We look for a mean nearest-neighbour distance of 2.59 Å, within 0.03 Å, among 16 crystals that contain chlorine. Each candidate gets its own rev-vdW-DF2 calculation in Quantum ESPRESSO 7.5.

The following table gives the mean atomic mass, known in advance, for all candidates:

| candidate | structure | mean atomic mass (u) |
|---|---|---|
| BeCl2 | CdI2 type | 26.6 |
| LiCl | I4/mmm | 21.2 |
| In2NCl | Pmn2_1 | 69.8 |
| PCl5 | P4/nmm | 34.7 |
| InAuAsCl | P3m1 | 105.5 |
| HgCl2 | P4_2/nmc | 90.5 |
| Pb3As4P2Cl4 | P3m1 | 86.5 |
| NbNCl | Pmn2_1 | 47.5 |
| GePbI2Cl2 | R-3m | 100.8 |
| Ge3SnAsS2Cl | Pm | 63.9 |
| PdBrCl | R3m | 73.9 |
| CdPb2Cl6 | P3m1 | 82.2 |
| CdSnPCl | P3m1 | 74.4 |
| AuBiNCl | R3m | 113.9 |
| GeSn3AsS2Cl | Pm | 75.4 |
| BaGeCl4 | P4/nmm | 58.6 |

Earlier results for crystals that contain chlorine show that a higher mean atomic mass mostly goes with a larger mean nearest-neighbour distance. This guides the choice among these candidates.

1. NbNCl is calculated first and gives 2.09 Å.
2. Since the result is too low, the next choice is GePbI2Cl2, with a higher mean atomic mass of 100.8 u. The calculation gives 2.99 Å.
3. Drawing a straight line through the last two points gives a mean atomic mass near 77.1 u. GeSn3AsS2Cl, at 75.4 u, is the nearest remaining choice. It yields 2.59 Å.

This crystal is the one we were looking for. The search ends after three runs.